**Choice of share of Pt replaced by Pd for a target lattice parameter b in Pt2SiGe (Pmc2_1)**

The share of Pt replaced by Pd at which the lattice parameter b of Pt2SiGe (Pmc2_1) equals 6.202 Å, to within 0.009 Å, is found by calculations in the unnamed plane-wave code with PBE. The set of settings for which results can be obtained is limited to 0, 25, 50, 75 and 100 %.

Starting at 100 % gives 6.266 Å. The first run, made at the end of the available range, gave too high a value. This leaves the settings on one side only. Of these, 75 % is next, and it yields 6.207 Å. The tolerance is met, so no further run is needed.